### Matching a wanted longitudinal speed of sound across crystals of two elements

Sought among 11 crystals of two elements: a longitudinal speed of sound of 7.776 km/s, within 0.200 km/s. Candidates are calculated one at a time with revPBE in the unnamed plane-wave code. Mean atomic mass, already known, for each candidate:

| candidate | structure | mean atomic mass (u) |
|---|---|---|
| ZrN | rock salt | 52.6 |
| ScIr3 | Cu3Au type | 155.4 |
| TaIr3 | Cu3Au type | 189.4 |
| InN | rock salt | 64.4 |
| FeIr3 | Cu3Au type | 158.1 |
| ZrIr3 | Cu3Au type | 167.0 |
| HfIr3 | Cu3Au type | 188.8 |
| CrN | rock salt | 33.0 |
| VN | rock salt | 32.5 |
| TaN | rock salt | 97.5 |
| TiN | rock salt | 30.9 |

Previous results for crystals of two elements mostly pair a higher mean atomic mass with a lower longitudinal speed of sound, and candidates are chosen accordingly.

1. Candidate 1 is HfIr3, with a longitudinal speed of sound of 4.860 km/s.
2. Below the target, so a lower mean atomic mass is tried next. TaN, at 97.5 u, gives 5.556 km/s.
3. Since the result falls short, the next pick has a lower mean atomic mass: VN at 32.5 u, yielding 9.159 km/s.
4. Linear estimate: mean atomic mass of about 57.5 u. Closest remaining candidate ZrN (52.6 u) gives 7.806 km/s.

Match found after four runs: this crystal meets 7.776 km/s within tolerance.